This search covers 15 films that contain silicon and looks for an electron affinity of 2.66 eV within 0.20 eV, using PBEsol as implemented in Quantum ESPRESSO 7.5 for one candidate after another. The atomic positions and cell shapes used here were obtained earlier with PBE. From earlier calculations we already know the band gap of every candidate. Here they are:

| candidate | crystal structure | film | band gap (eV) |
|---|---|---|---|
| HfSiO4(001) | P2_1/c | 5.0 Å | 3.36 |
| Y2Si2O7(110) | C2/m | 16.3 Å | 4.21 |
| SiGe(11-20) | wurtzite | 11.9 Å, H-capped | 1.09 |
| Si2Ge3O10(001) | – | 7 Å, Si at the surface | 0.56 |
| SiO2(100) | rutile | 12.7 Å | 4.53 |
| MgSiO3(10-11) | R-3 | 7.9 Å | 3.16 |
| SiGeN2O(010) | Cm | 9.0 Å | 1.73 |
| TiSiO4(100) | Cmmm | 9.4 Å | 0.64 |
| SiGeO4(010) | Cmmm | 15.5 Å | 2.04 |
| Si3GeO8(100) | Cmmm | 9.1 Å | 2.87 |
| SnSiO4(100) | – | 9 Å, O at the surface | 1.82 |
| Si3Sn(11-20) | R3m | 8.1 Å, H-capped | 1.09 |
| LaNbSi2O8(100) | I-4m2 | 10.4 Å | 2.38 |
| Si3N4(0001) | P6_3/m | 4.4 Å | 1.23 |
| MgSiAs2(010) | Pna2_1 | 12.6 Å | 1.32 |

To pick candidates we lean on earlier results for films that contain silicon: those with a larger band gap mostly have a smaller electron affinity.

The first candidate is SiGeO4(010). Its electron affinity comes out as 5.70 eV. To bring the value down we choose a larger band gap: Y2Si2O7(110) has 4.21 eV and gives 2.14 eV. Too low. The next candidate is HfSiO4(001), with a smaller band gap of 3.36 eV, and it gives 2.77 eV. That is within the tolerance, so this is the crystal we were looking for.